**Crystals that contain tellurium: search for a given effective hole mass**

Among 15 crystals that contain tellurium, we looked for an effective hole mass of 0.091 mₑ to within 0.020 mₑ, calculating one candidate at a time with LAK in VASP 6.6.1. The structures used here had been relaxed beforehand with r2SCAN.

Values of band gap for all candidates were available from earlier calculations:

| candidate | structure | band gap (eV) |
|---|---|---|
| Be4HgTe5 | I-4 | 2.2 |
| Mg3Zn5Te8 | Pm | 2.3 |
| MgCd2Te3 | Imm2 | 1.9 |
| AlInCdTe4 | I-4 | 2.0 |
| Ge2SnTe2Se | P3m1 | 0.6 |
| BiSbTe2S | Cm | 0.9 |
| Mg2Cd3Te5 | R3m | 1.8 |
| ZnAlSbTe | R3m | 1.9 |
| CdHg3Pb2Te4Se2 | Cm | 0.9 |
| ZnCdHg2Te4 | Pmm2 | 0.4 |
| Zn5Te4S | R3m | 1.1 |
| Ge4SnTe2Se3 | I4mm | 0.3 |
| Zn4HgTe5 | I-4 | 1.4 |
| AlGaCdTe4 | I-4 | 2.0 |
| Mg8Te7Se | Pmm2 | 3.1 |

Earlier results had shown that, for crystals that contain tellurium, the band gap and effective hole mass mostly rise together, a larger band gap going with a larger effective hole mass. This informed the choice.

The first candidate was AlGaCdTe4, and its effective hole mass came out as 0.344 mₑ. The value was above the target. We moved to a smaller band gap and took Ge2SnTe2Se (0.6 eV), which gave 0.187 mₑ. Since the result was too high, we chose Ge4SnTe2Se3, with a smaller band gap (0.3 eV). Its result was 0.079 mₑ. So this was the crystal in question, found after three runs.